Our question concerns NaLiTaNbO6 (R3): which biaxial strain in the (0001) plane yields a band gap of 5.459 eV within 0.010 eV? We proceed by running GLLB-SC calculations in GPAW 26.7.0. The geometries used here come from an earlier relaxation with PBE. Calculations are available only at 0, +1.2, +2.4 and +3.6 %, so the answer has to be one of these settings.

Starting at +3.6 %, we find 5.353 eV. Starting from the end of the range gave a value that was too low. That leaves settings on one side only. With +2.4 % the result is 5.459 eV. Since this is within the tolerance of the target value, the search is complete after two runs.